Calculations with LDA in Quantum ESPRESSO 7.5 are carried out on 8 crystals of space group R3m, one at a time, to find one with a minimum direct gap of 2.61 eV, within 0.10 eV. The crystal structures used in these calculations had previously been relaxed with r2SCAN. The mean atomic mass is already known for each candidate and is listed in the following table.

<table>
<tr><th>candidate</th><th>mean atomic mass (u)</th></tr>
<tr><td>KNbO3</td><td>36</td></tr>
<tr><td>Tl3AsO3</td><td>105</td></tr>
<tr><td>AlGa4As2P3</td><td>55</td></tr>
<tr><td>Zn2BeS3</td><td>39</td></tr>
<tr><td>Tl3AsS3</td><td>112</td></tr>
<tr><td>Al7Sb2As2P3</td><td>48</td></tr>
<tr><td>Tl3AsSe3</td><td>132</td></tr>
<tr><td>AlBN2</td><td>16</td></tr>
</table>

Among crystals of space group R3m, a higher mean atomic mass has mostly been found together with a smaller minimum direct gap in earlier results, and the search is directed accordingly. Starting with KNbO3, the result obtained is 3.19 eV. As the result is too high, a candidate with a higher mean atomic mass is taken next. For AlGa4As2P3 (55 u), the calculation gives 0.96 eV. A straight line through the last two results places the target at a mean atomic mass of about 41 u. Of the remaining candidates, Zn2BeS3 comes closest, at 39 u, and gives 2.59 eV. The value agrees with the target of 2.61 eV within the tolerance, so this crystal is the one being looked for.